Determination of the biaxial strain in the (0001) plane that yields a target strain normal to the plane in GaAlN2 (P3m1)

At which biaxial strain in the (0001) plane does the strain normal to the plane of GaAlN2 (P3m1) attain -0.28 %, within a tolerance of 0.05 %? This question is addressed by PBEsol calculations in Quantum ESPRESSO. The available runs are restricted to settings of -1, -0.5, +0.5 and +1 %.

We begin at -1 %, which gives 0.52 %. The value obtained so far is too high. Since a crystal that is stretched in a plane usually gets thinner across it, the next run used -0.5 %, which gave 0.26 %. A linear estimate based on the last two runs places the target near +0.54 %. The closest available setting is +0.5 %, which yields -0.25 %. The result agrees with the target of -0.28 % within the tolerance, which concludes the search.

The following table summarises all runs in the order in which they were performed.

| strain (%) | normal strain (%) |
|---|---|
| -1 | 0.52 |
| -0.5 | 0.26 |
| 0.5 | -0.25 |